Searching crystals that contain tin for a given formation energy

We want to find, among 10 crystals that contain tin, one with a formation energy of -1.28 eV/atom (within 0.03 eV/atom). Each candidate is calculated in turn using PBE+D3(BJ) in VASP.

For each candidate we already have the mean nearest-neighbour distance from earlier calculations:

```
candidate,structure,mean nearest-neighbour distance (Å)
GeSnSe4,C2,2.63
TiSn3Se5S3,Pm,2.59
HfSn2S6,C2/m,2.56
Sn3PbI8,P-3m1,3.19
HfSnP2Cl2,Pm,2.43
PtSn2Te6,P-3m1,2.91
SnO2,P6_222,1.95
HgSnSe2,P-6m2,2.69
NbSn3Se4S4,P3m1,2.65
NbSnS4,C2/m,2.49
```

In crystals that contain tin, the mean nearest-neighbour distance and formation energy have tended to move together in earlier results: a larger mean nearest-neighbour distance mostly means a higher formation energy. That guides the search.

I started with Sn3PbI8, whose formation energy comes out as -0.85 eV/atom. The value is above the target. A crystal with a smaller mean nearest-neighbour distance is needed, so I took PtSn2Te6 (mean nearest-neighbour distance of 2.91 Å), and it gives -0.23 eV/atom. PtSn2Te6 does not follow the rule of thumb: its result is further from the target. So other factors besides the mean nearest-neighbour distance play a role. Since the result is too high, I moved to a crystal with a smaller mean nearest-neighbour distance, namely SnO2 (1.95 Å), which gives -1.28 eV/atom. That is within tolerance, so this crystal is the answer to the search.